## Selecting from crystals of space group Pa-3 by volume per atom

One candidate at a time, calculations with PBE in GPAW determine the volume per atom until one of 13 crystals of space group Pa-3 gives 20.4 Å³ within 0.3 Å³. The table below gives the known mean atomic mass for all candidates.

| candidate | mean atomic mass (u) |
|---|---|
| NiSe2 | 72 |
| SnS2O6 | 31 |
| RuTe2 | 119 |
| SnSe2O6 | 41 |
| AlSb | 74 |
| OsSe2 | 116 |
| FeTe2 | 104 |
| RuSe2 | 86 |
| MgO2 | 19 |
| OsS2 | 85 |
| SnTe2O6 | 52 |
| ReTe2 | 147 |
| PdSe2 | 88 |

Among crystals of space group Pa-3, a higher mean atomic mass mostly goes with a larger volume per atom, according to earlier results. The search uses this to choose candidates. Starting with RuSe2, the search obtains 18.0 Å³. Since the value lies below the target, the search picks FeTe2, whose mean atomic mass of 104 u is higher. It gives 20.5 Å³. FeTe2 gives 20.5 Å³ and thus meets the target. This ends the search after two runs.